The strain along [110] under uniaxial stress that gives Pd5B (I4/mmm) a chosen volume per atom

At what strain along [110] under uniaxial stress does the volume per atom of Pd5B (I4/mmm) come to 14.345 Å³, within a tolerance of 0.010 Å³? Calculations with PBE in VASP 6.6.1 are used to find out. Calculations for this entry are available only at -2.4, -1.2, 0, +1.2 and +2.4 %.

At 0 %, the starting point, the calculation yields 14.286 Å³. Given that stretching a crystal usually gives it more volume, a result that is too low calls for a move toward +2.4 %. The run there gives 14.416 Å³. By a linear estimate from the last two runs, the target should lie near +1.1 %. Using the closest available setting, +1.2 %, gives 14.348 Å³. With this the result falls inside the tolerance, so no further runs are needed.